The question here concerns TiSe5 (Cmcm): what pressure brings its density to 5.16 g/cm³, give or take 0.01 g/cm³? Calculations with r2SCAN+D3(BJ), carried out in VASP, provide the answer. The calculations, however, can only be carried out at 0, 0.5, 1 and 1.5 GPa, and at no other settings.

Starting at 0 GPa, we obtain 5.08 g/cm³. The result up to this point is too low. It is known that pressure raises the density, so the setting has to be shifted accordingly, and with 1 GPa the calculation gives 5.24 g/cm³. A straight line through the last two runs reaches the target at about 0.50 GPa. The nearest available setting is 0.5 GPa, and there the result is 5.16 g/cm³. That is within the tolerance around the target of 5.16 g/cm³, which brings the search to an end.